### Selecting a crystal by density of states near the Fermi level from crystals that contain lanthanum

Which of 10 crystals that contain lanthanum has a density of states near the Fermi level of 0.320 states/eV per atom, within 0.040 states/eV per atom? The density of states near the Fermi level is calculated with PBE in VASP, one candidate at a time.

From earlier calculations, the candidates have the following values of volume per atom:

```
candidate  structure  volume per atom (Å³)
LaAlGaAu3       P2/m                 20.37
La2Sb         I4/mmm                 32.90
LaNiHgSi        Cmmm                 20.88
La2Ir2I     P6_3/mmc                 29.32
LaScCrGa6      F-43m                 19.20
La2MnFeO6     P4/mmm                 11.69
LaAu2Si2      I4/mmm                 19.81
LaNiAg         P-62m                 21.24
LaAlNiSb      Pmn2_1                 22.57
LaNd            R-3m                 35.50
```

Among crystals that contain lanthanum, a larger volume per atom has mostly gone with a higher density of states near the Fermi level in earlier results, and the search uses this as a guide. First comes La2Ir2I. Its density of states near the Fermi level is 0.715 states/eV per atom. The value is too high. With a smaller volume per atom of 21.24 Å³, LaNiAg is next and gives 0.574 states/eV per atom. Too high, so the search moves to a smaller volume per atom. The choice is LaScCrGa6, with 19.20 Å³, which gives 0.479 states/eV per atom. Since the value lies above the target, La2MnFeO6 is chosen next for its smaller volume per atom of 11.69 Å³. It yields 0.310 states/eV per atom. Its result meets the target of 0.320 states/eV per atom within the tolerance, and the search among the crystals ends.